The aim was to find the biaxial strain in the (11-20) plane that brings the in-plane stress of CdSe (wurtzite) to −0.5 GPa, within 0.1 GPa. The calculations used PET-OMAD-S in UPET 0.3.1. The accessible settings are restricted to -1.6, -0.8, +0.8 and +1.6 %.

The starting point was −1.6 %, which gave −1.0 GPa. So far the result is too low. It is known that more stretching needs more tensile stress. The search therefore moves to +0.8 %. There the value is 0.5 GPa. The last two runs define a straight line that meets the target at roughly −0.80 %. The nearest setting we could use was −0.8 %, and it gave −0.5 GPa. This lies within the tolerance of the target value. No further runs are needed.